## Selecting among crystals that contain cadmium by band gap

Among 14 crystals that contain cadmium, we seek one with a band gap of 1.4 eV, allowing a deviation of 0.2 eV. Each candidate is calculated separately with G0W0@PBE, using VASP. Structural relaxation was done in a separate, earlier step with PBEsol, and the values here were computed on the resulting structures.

Before any calculation of the target property, the mean atomic mass of every candidate was already available, as listed below.

```
candidate          structure  mean atomic mass (u)
CdSiO3                    Cm                  37.7
ZnCdC2O6                 R-3                  29.8
CaCdF4                  Cmmm                  38.1
MgCdGeSnO6                R3                  42.4
ZnCdTeSe                 R3m                  96.1
CdTe                  P6_422                 120.0
CsCdAs3O6                 R3                  51.5
BaCdPF                P4/nmm                  74.9
CsCdF3      cubic perovskite                  60.5
MgCdS2                  P3m1                  50.2
CdS                   P6_3mc                  72.2
ZnCdSeS                 Pmm2                  72.2
CdS                NiAs type                  72.2
CdF2                fluorite                  50.1
```

Earlier results for crystals that contain cadmium show that those with a higher mean atomic mass mostly have a smaller band gap, and this guided the choice of candidates.

Calculating MgCdGeSnO6 first yields a band gap of 3.1 eV. The result is too high. A crystal with a higher mean atomic mass is chosen next, namely CsCdF3, with 60.5 u, and the calculation gives 6.1 eV. Contrary to the rule of thumb, CsCdF3 took the value further from the target. The mean atomic mass evidently does not decide the outcome by itself, and the search goes on. Being above the target, this calls for a higher mean atomic mass. The next candidate is therefore CdTe, whose mean atomic mass of 120.0 u leads to 0.7 eV. The value falls short, so ZnCdTeSe is calculated next, as its mean atomic mass of 96.1 u is lower. This gives 1.5 eV. At 1.5 eV, the result for ZnCdTeSe is close enough to 1.4 eV, and the search stops after four runs.